This section looks for the share of Ga replaced by B at which AlGa2InP4 (Amm2) has a density of 3.758 g/cm³. A deviation of 0.020 g/cm³ is allowed. The calculations use r2SCAN in the unnamed plane-wave code. The calculations can only be done at 0, 25, 50, 75 and 100 %.

I started at 0 %. This gives 3.892 g/cm³. A value above the target at the end of the range leaves only one direction open. The run with 50 % comes next and gives 3.749 g/cm³. This is within the tolerance. The search is complete. Interpolation between the runs suggests that 3.758 g/cm³ is reached exactly at about 46.9 %.